**Finding the strain along [100] under uniaxial stress that gives Hf2SiGeO8 (I-4) a chosen density**

For Hf2SiGeO8 (I-4), the question is at which strain along [100] under uniaxial stress the density reaches 8.185 g/cm³, within 0.008 g/cm³. Calculations with PBEsol in Quantum ESPRESSO 7.5 answer it one run at a time. Only the following settings can be computed: -3, -1.5, 0, +1.5 and +3 %.

The first run, at 0 %, gives 8.127 g/cm³. With the current result too low, physics offers a clear hint: stretching a crystal usually lowers its density. Following that hint, the search moves to -3 %, which gives 8.210 g/cm³. If the result changed in a straight line, the target would lie at about -2.1 %. The run at -1.5 %, the nearest available setting, gives 8.169 g/cm³. Two adjacent settings, -3 % and -1.5 %, produce results on opposite sides of 8.185 g/cm³, but both are too far from it to count. The search therefore finds no suitable setting. The closest result belongs to -1.5 %, at 8.169 g/cm³, and linear interpolation between the two puts the target near -2.1 %.